Which thickness of a hydrogen-capped film with (100) faces brings the ionisation energy of SiGe2Sn (Pmn2_1) to 4.679 eV, within 0.020 eV? Calculations with r2SCAN in the unnamed code can answer this. No settings other than 4.1, 6.2, 8.2 and 10.3 Å can be used for the runs.

At 10.3 Å, the calculation gives 4.613 eV. Since the starting point was an extreme setting and the result was too low, the search can only move in one direction. The next candidate is 8.2 Å, and it yields 4.686 eV. That is close enough to the target of 4.679 eV, and the search concludes after two runs.